## Finding the biaxial strain in the (010) plane at which TiTaCo2Ru2 (Imm2) reaches a chosen density

The aim here is to find the biaxial strain in the (010) plane at which the density of TiTaCo2Ru2 (Imm2) reaches 11.227 g/cm³, within 0.020 g/cm³. This is done with calculations using SevenNet-l3i5 in SevenNet 0.13.0. Only a fixed set of settings is available for the runs, namely -4.5, -3, -1.5 and 0 %.

At 0 %, the first calculation gives 10.952 g/cm³. The current result is too low. From physics it is known that stretching a crystal usually lowers its density. Following this, the next run used −1.5 % and gave 11.084 g/cm³. A straight line through the last two runs reaches the target at about −3.1 %. The nearest setting available is −3 %, which gives 11.215 g/cm³. This meets the target of 11.227 g/cm³ within the tolerance, and the search ends.